I want to know at what strain along a shortest lattice vector under uniaxial stress the minimum direct gap of SnS2 (single layer) comes to 1.796 eV, within 0.004 eV, and I determine this from PBE calculations run in the unnamed plane-wave code. Runs are available only at 0, +1, +2 and +4 %.

My first setting was 0 %, which gives 1.806 eV.

The first run was at the end of the setting range, and its value was too high. With only one direction left, I moved to +1 %, which gave 1.796 eV. That meets the target within tolerance. I ended the search after two runs.